For SnSbF (P-6m2), we look for the pressure that gives a volume per atom of 19.41 Å³ within 0.09 Å³, using PBE+D3(BJ) calculations in VASP. We restrict the calculations to the settings 0, 2, 4 and 8 GPa, since the setup admits no others.

The first run, at 2 GPa, gives 19.82 Å³. The current value is too high. Since pressure lowers the volume per atom, the search moves to 4 GPa, which gives 19.35 Å³. With this result inside the tolerance around the target of 19.41 Å³, the search concludes after two runs.